At which share of Al replaced by Sc does AlBN2 (P3m1) reach a density of 3.31 g/cm³, within 0.01 g/cm³? This is determined by calculations with PBEsol in SIESTA. Runs exist for 0, 33.3, 66.7 and 100 % only. Other settings are not covered.

Run 1: 100 %, result 3.47 g/cm³.

The search started at an end of the setting range. That run gave a value above the target, so the remaining candidates all lie on one side of it. 33.3 % is next and gives 3.38 g/cm³.

The previous step was too small. Going further, to 0 %, gives 3.31 g/cm³.

The result matches 3.31 g/cm³ within the tolerance. The search ends after three runs.